The aim here is to find the strain along [010] under uniaxial stress at which SnSiO4 (P2) has a uniaxial stress of -0.319 GPa, within 0.060 GPa. The calculations use PBEsol in VASP. Runs exist for -2, -1, +1 and +2 % and for no other settings.

The search begins at -2 %, with a result of -0.622 GPa. So far the result is too low. We know that more stretching needs more tensile stress, so the search moves to -1 %. That run gives -0.312 GPa. It is within the tolerance, so the search is done after two runs. By interpolation between runs, the setting for exactly -0.319 GPa is about -1.02 %.